The question is which biaxial strain in the (001) plane gives YNi2B2C (I4/mmm) a c-axis phonon-limited resistivity at 300 K of 32.4 μΩ cm, allowing 0.4 μΩ cm. It is settled by PBEsol calculations in the unnamed plane-wave code. Runs exist for -3, -2, -1 and 0 % only.

The search begins at 0 %, with a result of 37.5 μΩ cm.

Too high a value at the very first setting, which lies at one end of the range, leaves settings on one side only. Of these, -2 % is tried next and gives 32.6 μΩ cm. Here the result is close enough to 32.4 μΩ cm to fall within the tolerance, which ends the search.